Which pressure brings the mean nearest-neighbour distance of Sr3SbN (Pm-3m) to 2.7719 Å, within 0.0030 Å, was established by successive PET-OMat-S calculations with UPET 0.3.1. Only the settings 0, 1, 2 and 3 GPa can be examined, as the runs are restricted to these values.

A first run at 0 GPa produces 2.8252 Å. It is known that pressure usually brings the atoms closer together. As the result so far was too high, the search continued with 1 GPa, yielding 2.8056 Å. A linear estimate based on the two most recent runs places the target near 2.7 GPa, so the next calculation is made at 3 GPa, the closest available setting. It yields 2.7702 Å. That result falls within the tolerance, which brought the search to an end.